For PtSn2SeS5 (P3m1), I look for the strain along [0001] under uniaxial stress at which the uniaxial stress comes to 0.167 GPa, within 0.020 GPa, using PET-OMat-S+D3(BJ) in UPET. I can run the calculations at -1, -0.5, +0.5 and +1 % and at no other settings.

Starting at −0.5 %, I get a value of −0.118 GPa. At this point the result is too low, and more stretching needs more tensile stress. That points to +1 %, and the run there gives 0.176 GPa.

This lies within the tolerance, so I stop the search. Interpolating between the results, I estimate exactly 0.167 GPa at about +0.954 %.